Screening films with (11-20) faces that contain tellurium by electron affinity

Problem: which of 10 films with (11-20) faces that contain tellurium has an electron affinity of 2.89 eV, within 0.05 eV? The electron affinity is calculated with HSE06 in VASP, one candidate at a time. All structures come from an earlier relaxation with PBE, a different method.

Known band gaps of the candidates, from earlier calculations, are listed below.

| candidate | crystal structure | film | band gap (eV) |
|---|---|---|---|
| Zn3TeSeS(11-20) | P3m1 | 8.2 Å | 2.7 |
| SnPbTe2(11-20) | R-3m | 4.6 Å | 1.4 |
| GeSn2Te2Se(11-20) | P3m1 | 6.5 Å | 0.9 |
| Pb2TeSe(11-20) | R-3m | 4.5 Å | 1.9 |
| Cd2TeSe(11-20) | P3m1 | 4.5 Å | 2.9 |
| SrCaTeS(11-20) | R3m | 11.0 Å | 2.4 |
| LiInTe2(11-20) | P3m1 | 9.2 Å | 1.8 |
| BeTe(11-20) | wurtzite | 8.0 Å | 3.2 |
| Li2Ga2TeSe3(11-20) | – | 8 Å, Te at the surface | 2.1 |
| CdGe2Te3(11-20) | – | 13 Å, Cd at the surface | 0.9 |

Guide for the choice: in earlier results for films with (11-20) faces that contain tellurium, the electron affinity is mostly smaller where the band gap is larger. First comes LiInTe2(11-20). Its electron affinity is 4.20 eV. The result lies above the target, so BeTe(11-20), whose band gap is larger at 3.2 eV, is tried. It gives 2.86 eV. Since this result meets the target within the tolerance, this crystal is the answer.